Question: which of 9 films that contain ruthenium has a surface energy of 2.672 J/m², within 0.030 J/m²? We calculate the surface energy one candidate at a time, using SevenNet-l3i5 in SevenNet. The table below shows the mean nearest-neighbour distance for each candidate. These values come from earlier calculations.

| candidate | crystal structure | film | mean nearest-neighbour distance (Å) |
|---|---|---|---|
| RuSi(001) | P2_13 | 4.7 Å | 2.441 |
| Ta2RuRe(110) | Heusler | 4.5 Å | 2.548 |
| Al2NiRu(110) | P4/mmm | 6.3 Å | 2.493 |
| ScTaFeRu(110) | P4mm | 6.6 Å | 2.568 |
| NbRuO4(100) | Cmmm | 9.7 Å | 1.969 |
| TiRuO4(100) | Cmmm | 9.7 Å | 1.932 |
| PtRu2(010) | Immm | 9.6 Å | 2.667 |
| FeRu2Sn(110) | Heusler | 4.3 Å | 2.596 |
| CoRuSiGe(100) | P2_1 | 9.2 Å | 2.359 |

Earlier results for films that contain ruthenium show a trend. Those with a larger mean nearest-neighbour distance mostly have a higher surface energy. We use this to guide the choice.

The first candidate is RuSi(001). Its surface energy comes out as 1.859 J/m².

The value falls short. PtRu2(010) has a larger mean nearest-neighbour distance, namely 2.667 Å. We calculate it and get 2.679 J/m².

This crystal matches the target within the tolerance. The search is done.